The ionisation energy of films that contain arsenic and the selection of a candidate

Which of 9 films that contain arsenic has an ionisation energy of 4.83 eV, within 0.04 eV, is settled here by calculating the candidates one after another with optB88-vdW in SIESTA. All calculations start from structures relaxed earlier with PBE. Values of the band gap, known from earlier calculations, are collected below for all candidates.

```
candidate          crystal structure    film  band gap (eV)
In2AsP(110)                    I-42d   8.6 Å            1.0
AlGa2As3(010)                   Imm2  18.3 Å            1.0
Ga2SbAs(11-20)                   R3m   8.5 Å            0.8
AlGa2As2N(010)                  Imm2   7.7 Å            0.2
SrZn2As2(11-20)                P-3m1   6.4 Å            0.7
BaGa2As2(010)                 P2_1/c  20.2 Å            0.7
GaInAs2(11-20)                  P3m1   6.3 Å            0.9
AlGa2SbAs2(11-20)               P3m1   4.2 Å            1.6
In2SbAs(100)                   P-4m2  11.4 Å            0.4
```

As earlier results for films that contain arsenic show, those with a larger band gap tend to have a higher ionisation energy, which serves as a guide in choosing candidates. For BaGa2As2(010), the first candidate, the ionisation energy comes out as 4.24 eV. Next comes In2AsP(110), chosen for its larger band gap of 1.0 eV because the last result was too low, and it yields 5.13 eV. Drawing a straight line through the last two results places the target near a band gap of 0.9 eV. The closest remaining candidate is GaInAs2(11-20), with 0.9 eV, which yields 5.29 eV. With GaInAs2(11-20), the result departs from the target rather than approaching it, so band gap does not account for everything. The search proceeds. With the value too high, Ga2SbAs(11-20) follows, having a smaller band gap of 0.8 eV. It gives 4.80 eV. Here the tolerance is met, and this crystal is the one that was looked for.